## Finding the strain along [1-100] under uniaxial stress that gave SiO2 (P6_422) a set volume per atom

Calculations with non-SCC DFTB in DFTB+ 25.1 were used to find the strain along [1-100] under uniaxial stress that brought the volume per atom of SiO2 (P6_422) to 13.14 Å³, within 0.01 Å³. Only the settings 0, +1.5, +3 and +4.5 % were available for runs.

The series began at 0 %, with a result of 13.02 Å³. Result too low. Because stretching a crystal usually gives it more volume, the search moved to +1.5 %, which returned 13.08 Å³.

From a straight line through the last two points, the target lay at about +3.0 %. At +3 %, the nearest available setting, the result was 13.14 Å³. That met the target within the tolerance. The search was closed after three runs.